# Tuning the volume per atom of PdPtSiGe (Pm) by strain along [001] under uniaxial stress

Goal: find the strain along [001] under uniaxial stress at which the volume per atom of PdPtSiGe (Pm) equals 15.65 Å³ to within 0.01 Å³. Method: MACE-MPA-0 calculations in MACE 0.3.16. The available settings are -3.6, -2.4, -1.2 and 0 %. Values between them cannot be run.

The first run, at -2.4 %, gives 15.70 Å³. The next run uses -3.6 % and gives 15.65 Å³. This choice follows from two facts: the value so far is too high, and stretching a crystal usually gives it more volume. This is within the tolerance, so the search ends.